Task: find the share of N replaced by C at which TaNbVN3 (P-6) has a mean nearest-neighbour distance of 2.0844 Å (tolerance 0.0030 Å). Method: PET-OMat-S, in UPET 0.3.1. Restriction: the setting is limited to 0, 33.3, 66.7, 83.3 and 100 %.

Starting at 33.3 %: 2.0695 Å. The result falls short of the target. To find the direction, a second run is made at 83.3 %, giving 2.0991 Å. Estimate (straight line, last two runs): 58 %. Available setting closest to it: 66.7 %, with 2.0858 Å. This is within the tolerance, and the search ends.